# Search among crystals of space group P-4m2 for a specified transverse speed of sound

For 11 crystals of space group P-4m2, the transverse speed of sound is computed one by one with SevenNet-0 using SevenNet, until a value of 1.861 km/s within 0.080 km/s is found.

Values of the volume per atom are available for all candidates from earlier calculations. They are set out in the following table.

| candidate | volume per atom (Å³) |
|---|---|
| Re2WMo5 | 15.868 |
| In2SbAs | 32.983 |
| MgCdTe2 | 35.380 |
| Ga2SbAs | 26.749 |
| Cd2TeSe | 33.063 |
| MgCdO2 | 14.549 |
| Al2SbAs | 26.549 |
| MgCdS2 | 24.583 |
| B2AsP | 12.835 |
| Si7Sn | 21.744 |
| MgCdSe2 | 28.404 |

The choice is guided by earlier results for crystals of space group P-4m2, in which the transverse speed of sound is mostly lower where the volume per atom is larger. For Re2WMo5, the first candidate, a transverse speed of sound of 2.425 km/s is calculated. The value exceeds the target. Next, MgCdS2 is chosen for its larger volume per atom (24.583 Å³), and 2.329 km/s is obtained. Too high a value calls for a larger volume per atom, and MgCdSe2, with 28.404 Å³, is calculated next, yielding 1.919 km/s. This crystal is accordingly taken as the one that was looked for, and no further crystals are examined.